A crystal of the required surface energy among films that contain magnesium

Out of 10 films that contain magnesium, the aim was to find one with a surface energy of 0.29 J/m², allowing 0.06 J/m². Candidates were calculated one after another with PBEsol in the unnamed code. The mean nearest-neighbour distance of each candidate was already known from earlier calculations and is listed below.

```
candidate          crystal structure    film  mean nearest-neighbour distance (Å)
Mg2Zn2SeS3(11-20)               P3m1   3.9 Å                                 2.30
MgNi2P(100)                     Pnma  16.0 Å                                 2.31
MgSc2N(11-20)               P6_3/mmc   6.4 Å                                 2.32
Mg2Si(311)              antifluorite   5.7 Å                                 2.54
MgB2(10-11)                   P6/mmm   8.5 Å                                 1.92
MgCd3Te4(11-20)                  R3m  11.5 Å                                 2.77
SrMg2As2(11-20)                P-3m1   4.4 Å                                 2.68
MgZn4O5(100)                     I-4   3.6 Å                                 1.82
MgZn2CdS4(11-20)                P3m1   3.9 Å                                 2.28
MgMnGe(100)                   P4/nmm   9.6 Å                                 2.53
```

For films that contain magnesium, earlier results indicated that a larger mean nearest-neighbour distance mostly went with a lower surface energy. We used this to choose among the candidates. We began with Mg2Zn2SeS3(11-20) and obtained 0.44 J/m². Being too high, the result led to the choice of MgSc2N(11-20), a crystal with a larger mean nearest-neighbour distance of 2.32 Å, which yielded 1.41 J/m². For MgSc2N(11-20), the result went the wrong way despite the rule of thumb. Clearly mean nearest-neighbour distance was not all that mattered, and the search continued. Since the last result was too high, a candidate with a larger mean nearest-neighbour distance was taken. For MgCd3Te4(11-20) (2.77 Å), 0.30 J/m² was obtained. With the value inside the tolerance around the target of 0.29 J/m², this crystal was the answer, found after three runs.